Using PBEsol in VASP, the formation energy of 13 crystals that contain zinc is calculated one at a time until one comes to -0.99 eV/atom, within 0.04 eV/atom.

The table below gives the known mean atomic mass of each candidate.

```json
[
  {"candidate": "ZnCdCu2O4", "structure": "Pm", "mean atomic mass (u)": 46.11},
  {"candidate": "Zn4Ag3Pd", "structure": "R-3m", "mean atomic mass (u)": 86.44},
  {"candidate": "Zn3As2S2Cl8", "structure": "C2/m", "mean atomic mass (u)": 46.25},
  {"candidate": "Zn2PI", "structure": "P-6m2", "mean atomic mass (u)": 72.16},
  {"candidate": "CaZn3SeS3", "structure": "P3m1", "mean atomic mass (u)": 51.42},
  {"candidate": "MgZn2O3", "structure": "Immm", "mean atomic mass (u)": 33.84},
  {"candidate": "MgZnSnSe4", "structure": "Ama2", "mean atomic mass (u)": 74.90},
  {"candidate": "HfZn3", "structure": "Fm-3m", "mean atomic mass (u)": 93.66},
  {"candidate": "Mg2Zn2Te2SeS", "structure": "Pm", "mean atomic mass (u)": 68.20},
  {"candidate": "Zn4Te2SeS", "structure": "C2/m", "mean atomic mass (u)": 78.47},
  {"candidate": "CaZn2Si2", "structure": "P4/nmm", "mean atomic mass (u)": 45.40},
  {"candidate": "ZnS2O5", "structure": "Pbcn", "mean atomic mass (u)": 26.19},
  {"candidate": "Na2Zn2S3", "structure": "P2_1/c", "mean atomic mass (u)": 38.99}
]
```

In earlier results for crystals that contain zinc, the ones with a higher mean atomic mass were mostly also the ones with a higher formation energy, and that guided the order of the search. I started with Zn2PI, which gave -0.13 eV/atom. The result lies above the target. The next candidate was MgZn2O3, with a lower mean atomic mass of 33.84 u, and it gave -1.87 eV/atom. Drawing a straight line through the last two results, the target should lie near a mean atomic mass of 53.22 u. The closest remaining candidate is CaZn3SeS3 (51.42 u), which gave -0.98 eV/atom. Since that is close enough to -0.99 eV/atom, this crystal is the one the search was meant to find, and the search ends after three runs.